Search among crystals of four elements for a crystal with a prescribed mean nearest-neighbour distance

The question addressed was which of 13 crystals of four elements attains a mean nearest-neighbour distance of 2.481 Å, within 0.020 Å. The mean nearest-neighbour distance was calculated successively for single candidates, using PET-OMat-S with UPET.

The following table lists the candidates together with their known mean atomic mass.

```
candidate           mean atomic mass (u)
Nb3AlC2N2 (Cm)                      44.7
AlGaInAs3 (P3m1)                    72.7
Al3AsPN (Imm2)                      33.5
LuMgZn3In3 (P-4m2)                  92.5
Mn2FeNi4Pt (Pmm2)                   74.4
Ga2SbAsP2 (Imm2)                    66.3
SrTi2SnO6 (P4/mmm)                  39.8
ZrTiCN (R3m)                        41.3
Hf2TiVO8 (Pmm2)                     48.6
HfTi3Al2C2 (P3m1)                   50.0
Ti2FeNiSn2 (P-4m2)                  74.6
AlInSbAs (P222_1)                   84.6
Cu4GeSnTe6 (Cm)                    100.9
```

In earlier results for crystals of four elements, candidates with a higher mean atomic mass mostly showed a larger mean nearest-neighbour distance as well. The search is directed accordingly.

The first candidate was Cu4GeSnTe6, for which a mean nearest-neighbour distance of 2.608 Å was obtained. A result above the target was obtained, so LuMgZn3In3 was selected, having a lower mean atomic mass of 92.5 u. The calculation gave 2.999 Å. For LuMgZn3In3, the deviation from the target increased, in contradiction to the rule of thumb. Factors other than the mean atomic mass must contribute, and further candidates were considered. Since the last result was too high, a candidate with a lower mean atomic mass was taken. For HfTi3Al2C2 (50.0 u), 2.332 Å was obtained. A linear estimate from the last two results indicated a mean atomic mass of about 59.5 u. The nearest remaining candidate, Ga2SbAsP2 (66.3 u), yielded 2.474 Å. This crystal meets the tolerance and is recorded as the result of the search, which required four runs.